The task is to find the strain along [100] under uniaxial stress at which Ta2W2CN (P2/m) has a volume per atom of 12.981 Å³. A result within 0.004 Å³ counts. We use r2SCAN in VASP 6.6.1. Keep in mind that we cannot pick any setting we like. Runs exist for -1.5, -0.75, 0, +0.75 and +1.5 % and nothing else.

The first run is at −0.75 %. It gives 12.962 Å³. Physics tells us that stretching a crystal usually gives it more volume. The value is too low, so we step to 0 %. The result is 12.982 Å³. The result lies within the tolerance. The search is over after two runs. Between the runs, interpolation places exactly 12.981 Å³ near −0.037 %.